This search looks for the share of As replaced by P at which the band gap of GaAs (zinc blende) comes to 1.260 eV, to within 0.050 eV. HSE06@PBE calculations, run in GPAW 26.7.0. Before this step, each structure was relaxed with PBEsol. We can compute at 0, 25, 50, 75 and 100 %, and at no setting in between.

First run at 75 % gives 1.906 eV. Result too high, direction unknown. At 50 %: 1.839 eV.

Right direction, not far enough. Next run at 0 %: 1.250 eV. This is within tolerance of the target, so the search ends. An interpolation puts exactly 1.260 eV at roughly 0.8 %.

Below is each run from this entry, listed in the order it was made.

| share replaced (%) | band gap (eV) |
|---|---|
| 75 | 1.906 |
| 50 | 1.839 |
| 0 | 1.250 |